Goal: find the biaxial strain in the (0001) plane at which MgZn2Cd3Te6 (P3m1) has a minimum direct gap of 0.97 eV, within 0.01 eV. We use PBEsol+D3 calculations in SIESTA. Structure relaxation was done with PBEsol prior to the calculations listed here. Values are available at -2, -1, 0, +1 and +2 %. Other settings have no entries.

Run 1 is at 0 %. The result is 1.00 eV.
Too high. A single run gives no direction, so we try -2 %. The result is 0.93 eV.
A linear estimate places the target at about -0.9 %. So the next run is at -1 %, which gives 0.97 eV.
This matches the target of 0.97 eV within the tolerance. The search stops after three runs.

Each run described above appears in the table below, in order.

```
strain (%)	minimum direct gap (eV)
0	1.00
-2	0.93
-1	0.97
```